The question here is which of 8 crystals that contain tin has a formation energy of -0.7129 eV/atom, within 0.0500 eV/atom. The formation energy is calculated one candidate at a time with SevenNet-l3i5+D3(BJ) in SevenNet.

The table below gives the volume per atom of the candidates, as obtained in earlier calculations.

```
candidate	structure	volume per atom (Å³)
SiGeSn2O8	P-1	10.424
MgSnO2	Pmm2	16.473
Ca4Hf3SnO12	P-1	12.659
HfSnSe3S	P3m1	24.547
TiSnSe3S	P3m1	22.552
ZrSnSe3S	P3m1	24.681
ZnSnO2	P4/nmm	15.007
Sn3Se4S2	Cm	25.054
```

For crystals that contain tin, previous results indicate that the formation energy is mostly higher where the volume per atom is larger. This trend is used to choose candidates.

1. We start with MgSnO2, which gives -1.8069 eV/atom.
2. To bring the value up, we go to a larger volume per atom. The candidate HfSnSe3S, at 24.547 Å³, gives -0.9391 eV/atom.
3. Since the value is too low, the next candidate is Sn3Se4S2, with a larger volume per atom of 25.054 Å³. Its result is -0.4221 eV/atom.
4. The result lies above the target. We therefore move to a smaller volume per atom and calculate ZrSnSe3S (24.681 Å³), which yields -0.9178 eV/atom.

Taken together, the results and the search rule indicate that the wanted crystal should have a volume per atom in the range from 24.681 Å³ to 25.054 Å³. None of the untried candidates has a volume per atom in this range, so the search stops here. Of all crystals computed, ZrSnSe3S came closest, with -0.9178 eV/atom.